Which of 15 films that contain magnesium has an ionisation energy of 3.313 eV, within 0.080 eV? We calculate the ionisation energy for one candidate at a time, with r2SCAN in VASP.

From earlier calculations we already know the band gap for each candidate:

\begin{tabular}{lrrr}
\hline
candidate & crystal structure & film & band gap (eV) \\
\hline
Mg2Ge(111) & antifluorite & 14.7 Å & 0.7 \\
MgBeSe2(11-20) & P3m1 & 7.8 Å & 3.7 \\
Ba2MgSO6(110) & Fm-3m & 11.0 Å & 1.7 \\
MgSe(001) & rock salt & 16.3 Å & 2.5 \\
MgHfIn2O6(11-20) & P-3m1 & 7.0 Å & 2.3 \\
MgZn2Se3(11-20) & P3m1 & 8.1 Å & 2.7 \\
MgCd2Te2Se(010) & Cm & 9.0 Å & 2.3 \\
SrMgSe2(110) & P4/mmm & 8.9 Å & 1.5 \\
MgGeP2(010) & Pna2\_1 & 12.2 Å & 1.7 \\
MgSnAs2(110) & I-42d & 10.8 Å & 1.1 \\
MgPbTeSe(11-20) & R3m & 8.5 Å & 1.9 \\
Mg3P2(111) & Pn-3m & 7.0 Å & 1.8 \\
MgInBr3(001) & Pnma & 22.7 Å & 2.3 \\
Mg4ZnO5(100) & C2/m & 8.6 Å & 0.5 \\
MgNb2S4(100) & Pnnm & 5.7 Å & 0.5 \\
\hline
\end{tabular}

In earlier results for films that contain magnesium, the ionisation energy mostly rises with the band gap, so a larger band gap points to a higher ionisation energy. This guides our choice.

The first candidate is MgBeSe2(11-20), with an ionisation energy of 6.254 eV. The result is above the target, so we move to a smaller band gap. The crystal Mg2Ge(111), at 0.7 eV, gives 3.318 eV. This is the crystal we were looking for.